For Cu (fcc), the strain along [001] under uniaxial stress is sought at which the density equals 9.222 g/cm³ within a tolerance of 0.005 g/cm³. The density is calculated with PBEsol using GPAW 26.7.0. Calculations are available only at -1.5, 0, +1.5 and +3 %.

The first run, at 0 %, gives 9.213 g/cm³. The value obtained so far is too low. Since stretching a crystal usually lowers its density, the next setting is -1.5 %, which gives 9.236 g/cm³. No available setting meets the target. The results for the adjacent settings -1.5 % and 0 % bracket 9.222 g/cm³, yet both fall outside the tolerance. The nearest result is that of 0 %, namely 9.213 g/cm³, and a straight line between the two results reaches the target at roughly -0.6 %.